# Tuning the biaxial strain in the (110) plane to reach a chosen strain normal to the plane for ZnHgSiSe2S2 (P-4)

For ZnHgSiSe2S2 (P-4), the question was which biaxial strain in the (110) plane would bring the strain normal to the plane to -0.7 %, within 0.1 %. Runs with PBEsol in GPAW 26.7.0 were made to settle it. Only -3, -1.5, +1.5 and +3 % were open to calculation, so the answer had to be chosen from among these values.

Starting at -3 %, we found 1.6 %. At this stage the value was too high. It is known that a crystal that is stretched in a plane usually gets thinner across it. The search therefore continued with +1.5 %, and the result was -0.7 %. The result was close enough to -0.7 %, within the tolerance, and the search stopped here.